Among 11 crystals of three elements, we look for one with a minimum direct gap of 3.86 eV, within 0.10 eV. Each candidate is calculated in turn with LDA in CP2K. The structures used here had first been relaxed with PBEsol. Below, the mean atomic mass is listed for each candidate. These values are already known.

\begin{tabular}{lrr}
\hline
candidate & structure & mean atomic mass (u) \\
\hline
ScGaO3 & R3c & 33 \\
ZnGeO3 & R-3 & 37 \\
YScO3 & R32 & 36 \\
NaAgCl2 & P4/mmm & 50 \\
Al3In2P5 & R3m & 47 \\
ScBiO3 & R32 & 60 \\
SiBi12O20 & I23 & 87 \\
GaBAs2 & R3m & 58 \\
Si2Ge3Sn & Imm2 & 65 \\
NaSbTe2 & R-3m & 100 \\
MgZnSe2 & R3m & 62 \\
\hline
\end{tabular}

For crystals of three elements, previous calculations show a trend: as the mean atomic mass rises, the minimum direct gap mostly falls. A higher mean atomic mass therefore suggests a smaller minimum direct gap.

First comes GaBAs2, whose minimum direct gap is 0.29 eV. This is too low, so a crystal with a lower mean atomic mass is next: ScGaO3, with 33 u. It gives 3.86 eV. The search stops here, since this crystal meets the requirement. It took two runs.